For AlGa3Sb4 (P3m1), the question was at which shear strain between [1-100] and [11-20] its band gap would equal 0.748 eV, within 0.004 eV. It was answered with HSE06 calculations run in VASP 6.6.1. The structures used here had first been relaxed with r2SCAN. Runs were possible only at 0, +0.75, +1.5 and +2.25 %.

A first run was made at 0 %, giving 0.831 eV. The value from the first run, made at the edge of the available settings, was too high. This left settings on one side only. +0.75 % came next and gave 0.805 eV. A straight line through the last two runs reached the target at about +2.39 %. The nearest available setting was +2.25 %, which gave 0.750 eV. That value was close enough to 0.748 eV, and the search stopped there, having taken three runs.

Every run mentioned above appears in the table below, in the order it was made.

| strain (%) | band gap (eV) |
|---|---|
| 0 | 0.831 |
| 0.75 | 0.805 |
| 2.25 | 0.750 |